The aim here is to find the share of Sb replaced by Bi at which Sb2S3 (C2/m) has an effective electron mass of 0.330 mₑ, give or take 0.004 mₑ. Each run uses GLLB-SC in GPAW 26.7.0. Before these calculations, the crystal structures were relaxed with r2SCAN+D3(BJ). Runs can be done only at 0, 25, 50, 75 and 100 %, and at no other settings.

First up is 75 %, giving 0.315 mₑ. Since the result is below the target and one run cannot show the way, the next run is at 100 %. It comes out at 0.300 mₑ.

Using a straight line through the two latest runs, the estimate is about 50 %. The nearest setting available is 50 %. Result: 0.319 mₑ. A straight line through the last two runs reaches the target at about 21 %. The nearest available setting is 25 %, which gives 0.340 mₑ. None of the available settings works. Results for 25 % and 50 % lie on either side of 0.330 mₑ, and there is no setting in between. Of the two, 25 % is closer at 0.340 mₑ, and a straight-line estimate reaches 0.330 mₑ at about 37 %.

The table below lists every run described above, in the order in which it was made.

| share replaced (%) | electron mass (mₑ) |
|---|---|
| 75 | 0.315 |
| 100 | 0.300 |
| 50 | 0.319 |
| 25 | 0.340 |